### Selecting a crystal by formation energy among crystals that contain tellurium

Among 9 crystals that contain tellurium, a crystal with a formation energy of −0.150 eV/atom, within 0.020 eV/atom, is sought. Each formation energy comes from an r2SCAN+D3(BJ) calculation in VASP, done one candidate after another. Below, the known mean atomic mass is given for each candidate.

| candidate | structure | mean atomic mass (u) |
|---|---|---|
| HfPt2TeSe3S2 | Cm | 111 |
| SiBiTe3 | P-31m | 124 |
| Ga3In3TeSe5 | Cm | 90 |
| Sc4SbAs3Te4Se8 | R3m | 83 |
| Sn4Te3SeS4 | Pm | 89 |
| TiTe2 | Pa-3 | 101 |
| Bi2TeS2 | I4_1md | 122 |
| PtW2MoTe8 | Pm | 140 |
| NbW3Te8 | Pm | 139 |

Earlier results for crystals that contain tellurium show that those with a higher mean atomic mass mostly have a higher formation energy, and this guides the choice. Starting with Ga3In3TeSe5, the formation energy comes out as −0.614 eV/atom. SiBiTe3 follows, as its mean atomic mass of 124 u is higher and the last result was too low. The result is −0.217 eV/atom. Too low. Next comes NbW3Te8, whose mean atomic mass is higher at 139 u, and it gives −0.210 eV/atom. Since the result is too low, PtW2MoTe8 is chosen for its higher mean atomic mass (140 u). It gives −0.137 eV/atom. Here the result falls within the tolerance, identifying this crystal as the one looked for.